This search looks among 13 crystals that contain tellurium for one with a minimum direct gap of 3.4 eV, within 0.1 eV. Candidates are calculated one by one with PBE0 in the unnamed plane-wave code. The structures used here were relaxed with PBEsol before these calculations were made.

For each candidate, the known mean atomic mass is shown in the table.

```
candidate   structure  mean atomic mass (u)
Zn5Te3S2          R3m                 77.38
W3TeO12          Pmm2                 54.44
Al2TeC            R3m                 48.39
Cd6TeSe5         P3m1                 99.74
Tl2BiSbTe4       C2/m                156.24
ScTlTe2        I4/mcm                126.13
InTlTe2        I4/mcm                143.60
Pb5Te2Se2S        R3m                148.12
MgZnTe2           R3m                 86.22
Cs2BiSbTe4       C2/m                138.37
Cd5TeSe4        I-4m2                100.55
Pb6TeSe5        P-6m2                147.14
Li2Cu2TeO6       C2/m                 33.14
```

Among crystals that contain tellurium, a higher mean atomic mass mostly goes with a smaller minimum direct gap. This follows from earlier results and guides the search.

We start with Cd6TeSe5, which gives 1.6 eV. This is under the target. Next is Li2Cu2TeO6, with a lower mean atomic mass of 33.14 u. The result is 4.8 eV. By a linear estimate, the target needs a mean atomic mass of about 62.28 u. Among the remaining crystals, W3TeO12 is closest at 54.44 u. Its result is 3.4 eV. This crystal meets the target. The search took three runs.